Among 11 films that contain aluminium, we look for one with a minimum direct gap within 0.06 eV of 1.26 eV. Calculations with PBEsol in VASP are run for one candidate at a time. The mean nearest-neighbour distance of the candidates, from earlier calculations, is as follows.

| candidate | crystal structure | film | mean nearest-neighbour distance (Å) |
|---|---|---|---|
| Al2O3(0001) | R-3c | 8.7 Å | 1.797 |
| AlIn2SbAs2(010) | Imm2 | 8.7 Å | 2.594 |
| Al8In2O15(0001) | – | 11 Å, In at the surface | 1.844 |
| GaAlN2(11-20) | P3m1 | 9.4 Å | 1.864 |
| Al3Sb2As(11-20) | P3m1 | 10.6 Å | 2.551 |
| Al2GaP2N(100) | Imm2 | 3.6 Å | 2.075 |
| Al4GaP5(100) | I-4 | 8.6 Å | 2.316 |
| Al2InAsP2(100) | Imm2 | 6.0 Å | 2.394 |
| Sc3AlN4(100) | I4/mmm | 4.4 Å | 2.050 |
| YScAl2N4(11-20) | R-3m | 4.7 Å | 2.030 |
| Sc2AlN3(100) | C2/m | 9.2 Å | 2.043 |

In films that contain aluminium, as earlier results show, the minimum direct gap is mostly smaller where the mean nearest-neighbour distance is larger. This points to which candidate to take.

First, AlIn2SbAs2(010) is calculated. The result is 0.72 eV. The result is below the target. We therefore turn to a crystal with a smaller mean nearest-neighbour distance, namely Al3Sb2As(11-20) (2.551 Å), and obtain 0.76 eV. This is too low, so the next candidate should have a smaller mean nearest-neighbour distance: Al2InAsP2(100), with 2.394 Å. It gives 0.74 eV. Contrary to expectation, the result for Al2InAsP2(100) lies further from the target. The mean nearest-neighbour distance is only a rough guide, and we continue. To bring the value up, we pick a crystal whose mean nearest-neighbour distance is smaller: Al4GaP5(100), at 2.316 Å. The result is 0.94 eV. Since the value is too low, we choose Al2GaP2N(100), whose mean nearest-neighbour distance is smaller, at 2.075 Å. Its result is 1.23 eV. Since this result lies within the tolerance, this crystal is the one sought.